# Adjustment of share of Nb replaced by V toward a set Debye temperature for NbB2 (P6/mmm)

The target was a Debye temperature of 809 K for NbB2 (P6/mmm), within 20 K, reached by varying the share of Nb replaced by V. The calculations used PET-OMAD-S in UPET 0.3.1. Runs were possible only at 0, 33.3, 66.7 and 100 %.

A first calculation at 33.3 % returned 886 K. One run above the target left the direction open, so the next was made at 100 %. It gave 1111 K.

From a straight line through the last two points, the target lay at about 10 %. A run at the nearest available setting, 0 %, returned 810 K. This was close enough to 809 K to end the search. In total it took three runs.